The question is at which biaxial strain in the (001) plane the band gap of La2ScInO6 (P2_1/c) comes to 4.29 eV, within 0.01 eV. It is settled by PBEsol calculations run in the unnamed plane-wave code. The settings open to us are limited to -2.4, -1.2, 0, +1.2 and +2.4 %.

Run one is at +2.4 % and gives 4.02 eV.

Since the first run was at the end of the range and already came out too low, the search can move in one direction only. +1.2 % gives 4.12 eV.

The last two runs give a linear estimate of about -0.8 %. Nearest available: -1.2 %, with 4.26 eV.

The step helped but fell short. Continuing to -2.4 % gives 4.29 eV.

Target reached within the tolerance after four runs, so no further runs are needed.